# Searching crystals that contain aluminium for a given formation energy

For 10 crystals that contain aluminium I look for a formation energy of -0.4760 eV/atom, allowing 0.0300 eV/atom. The formation energy is calculated in VASP 6.6.1 with TPSS, one candidate after another.

I list the candidates with their mean atomic mass, which is known in advance.

```
candidate	structure	mean atomic mass (u)
AlGaIn2N4	Pm	47.8
Al3As2P	P3m1	43.6
MgAlSe2I	P2/m	67.2
Al3In	Cu3Au type	48.9
YAlO3	I4/mcm	32.8
AlGa5N6	R3	38.3
AlBiAsP	P3m1	85.5
Al2Ga3N5	I-4m2	33.3
Al3AsP2	Imm2	36.3
TiAl2Mo	Pmmm	49.4
```

For crystals that contain aluminium, earlier results show that a higher formation energy mostly comes with a higher mean atomic mass. This guides my choice among the candidates.

A first calculation, for TiAl2Mo, gives a formation energy of -0.3102 eV/atom.

Too high. I therefore pick AlGaIn2N4, whose mean atomic mass is lower at 47.8 u, and obtain -0.3493 eV/atom.

That is too high, so I turn to a crystal with a lower mean atomic mass: Al3As2P, whose mean atomic mass is 43.6 u. It gives -0.5357 eV/atom.

The search ends without a match. From the results so far and the rule that guided the search, the wanted crystal should have a mean atomic mass between 43.6 u and 47.8 u, but none of the untried candidates falls in that range. The closest result was that of Al3As2P, at -0.5357 eV/atom.